To identify which of 13 crystals of space group I-42d has a volume per atom of 14.33 Å³, within 0.50 Å³, candidates are calculated singly with PET-OMat-S in UPET 0.3.1.

For every candidate, the mean atomic mass is known in advance, as listed here.

\begin{tabular}{lr}
\hline
candidate & mean atomic mass (u) \\
\hline
MgSiP2 & 29 \\
InCuTe2 & 108 \\
MgCN2 & 16 \\
GaCuS2 & 49 \\
ZnGeAs2 & 72 \\
GaCuTe2 & 97 \\
LiInTe2 & 94 \\
SnS2 & 61 \\
MgZnTe2 & 86 \\
AlCuTe2 & 86 \\
AlAgTe2 & 98 \\
CdGeAs2 & 84 \\
In2AsN & 80 \\
\hline
\end{tabular}

Earlier results for crystals of space group I-42d show that a higher mean atomic mass mostly comes with a larger volume per atom. This trend guides the choice of candidates. The search starts with GaCuS2, which gives 19.11 Å³. The value lies above the target, so MgSiP2, whose mean atomic mass is lower at 29 u, is calculated next. It gives 21.18 Å³. With MgSiP2, the result moved away from the target instead of toward it. The mean atomic mass evidently does not account for everything, and the search continues. With the result too high, the search turns to a lower mean atomic mass. MgCN2, with 16 u, gives 14.29 Å³. This lies inside the tolerance, which identifies this crystal as the one sought.